Films with (100) faces screened for ionisation energy

Which of 13 films with (100) faces has an ionisation energy of 5.386 eV, within 0.100 eV? The ionisation energy is calculated with PBE in SIESTA 5.4.2, one candidate at a time. These calculations start from structures already relaxed with LDA.

The band gap of every candidate has been calculated before. These values appear in the table.

| candidate | crystal structure | film | band gap (eV) |
|---|---|---|---|
| HfTiO4(100) | P-42_1m | 9.3 Å | 3.04 |
| SiPbO4(100) | Pmn2_1 | 6.0 Å | 0.36 |
| Sc2InN3(100) | C2/m | 9.5 Å | 0.18 |
| Ga2O3(100) | C2/m | 11.8 Å | 2.37 |
| LiAgS(100) | Cmcm | 6.8 Å | 2.12 |
| In5SbAs2P2(100) | I-4m2 | 8.6 Å | 0.91 |
| ZrTiO4(100) | P2_1 | 14.5 Å | 2.50 |
| Ti2Ni2SiGe(100) | Pmn2_1 | 3.6 Å | 0.17 |
| SnPb4Se5(100) | I4/mmm | 8.5 Å | 0.78 |
| Mg3Zn2O5(100) | C2/m | 17.1 Å | 0.16 |
| K2NiAs2(100) | Cmcm | 6.4 Å | 0.51 |
| B3SbAs2(100) | Imm2 | 3.5 Å | 1.10 |
| CsPbBr3(100) | I4/mcm | 4.0 Å | 1.74 |

Earlier results for films with (100) faces show that a larger band gap mostly goes with a higher ionisation energy. This guides the choice among these candidates.

We start with ZrTiO4(100), which gives 7.000 eV. This is too high. The next candidate should have a smaller band gap. CsPbBr3(100), at 1.74 eV, gives 5.421 eV. Its result lies within the tolerance of the target value, 5.386 eV. This crystal is the one sought.